### Which of the crystals that contain silicon has the maximum zone-centre phonon frequency without LO shift we need

Out of 9 crystals that contain silicon, we want the one with a maximum zone-centre phonon frequency without LO shift of 269.1 cm⁻¹ within 10.0 cm⁻¹. The maximum zone-centre phonon frequency without LO shift comes from rVV10 calculations in the unnamed code, done candidate by candidate.

Earlier calculations give the mean nearest-neighbour distance for each candidate, as listed below.

\begin{tabular}{lr}
\hline
candidate & mean nearest-neighbour distance (Å) \\
\hline
ZnSiGe2O5 (P3m1) & 1.94 \\
SiSeS (P2/m) & 2.40 \\
SiO2 (CdI2 type) & 1.81 \\
SiGe3 (P-4m2) & 2.46 \\
SiTe2 (CdI2 type) & 2.77 \\
SiSnPbC (R3m) & 2.28 \\
ScSiSe3 (R-3) & 2.40 \\
SiGeS4 (I4\_1/a) & 2.19 \\
Cr2SiGeS6 (R3) & 2.27 \\
\hline
\end{tabular}

Earlier results tell us that for crystals that contain silicon, the maximum zone-centre phonon frequency without LO shift is mostly lower when the mean nearest-neighbour distance is larger. That guides the choice here.

Our first calculation is for Cr2SiGeS6: 488.3 cm⁻¹. To bring the value down we choose a larger mean nearest-neighbour distance: SiTe2 has 2.77 Å and gives 266.3 cm⁻¹. This is within the tolerance, so the search ends with this crystal after two runs.